## Searching films that contain oxygen for a given electron affinity

The search covers 14 films that contain oxygen and seeks an electron affinity of 4.68 eV, within 0.20 eV. Each step is one SCAN calculation in VASP. Relaxation of the structures was done first, with PBEsol.

From earlier calculations, the candidates have the following band gaps:

```
candidate	crystal structure	film	band gap (eV)
Pt3S2O(101)	–	9 Å, O at the surface	0.48
ZrO2(001)	–	8 Å, O at the surface	4.38
TiO2(001)	I4_1/amd	19.1 Å	1.71
NbNO(100)	I4_1md	5.9 Å	1.58
ZrHfO4(010)	Pc	5.0 Å	3.87
PbSO3(010)	P2_1/m	10.6 Å	3.40
SiGeSn2O8(100)	Cmm2	9.6 Å	1.27
RbNaLi2O2(100)	Pmn2_1	3.4 Å	1.88
MnWO4(001)	P2/c	10.0 Å	1.46
HfSiO4(010)	Cmmm	13.0 Å	1.95
La3Ga3Se2O7(100)	–	8 Å, Se at the surface	1.48
LuVO4(001)	I4_1/a	11.0 Å	2.85
Sn3Se2O4(001)	–	8 Å, Se at the surface	0.90
Al2O3(0001)	–	9 Å, Al at the surface	5.60
```

For films that contain oxygen, a larger band gap has mostly gone with a smaller electron affinity in earlier results, and the choice follows this. First candidate: PbSO3(010), with 3.06 eV. The value falls short of the target, so the choice moves to a smaller band gap. RbNaLi2O2(100) (1.88 eV) gives 1.07 eV. RbNaLi2O2(100) moved the result away from the target, against the rule of thumb. So band gap is not all that counts. The search continues. Since the value is too low, the next candidate has a smaller band gap: Pt3S2O(101), with 0.48 eV. Result: 4.92 eV. A linear estimate puts the target at a band gap of about 0.57 eV. Sn3Se2O4(001), at 0.90 eV, is the nearest remaining candidate and gives 5.29 eV. Sn3Se2O4(001) does not follow the guide, as its result moved away from the target. So more than band gap matters, and the search continues. Since the value is too high, the next candidate has a larger band gap: La3Ga3Se2O7(100), with 1.48 eV. Result: 4.69 eV. La3Ga3Se2O7(100) meets the target of 4.68 eV with 4.69 eV, after five runs.